To find the strain along [1-100] under uniaxial stress at which Te (P3_221) has a volume per atom of 31.919 Å³ (within 0.030 Å³), I ran a series of LDA calculations with CP2K. Runs are only possible at -4.5, -3, -1.5 and 0 %, so the answer has to come from one of those settings.

The first run, at 0 %, gives 32.115 Å³. Because stretching a crystal usually gives it more volume, a result that is too high points toward -1.5 %. Running that setting gives 31.906 Å³. The result is within the tolerance, which ends the search after two runs. Between the runs, an interpolation puts the exact value of 31.919 Å³ at roughly -1.41 %.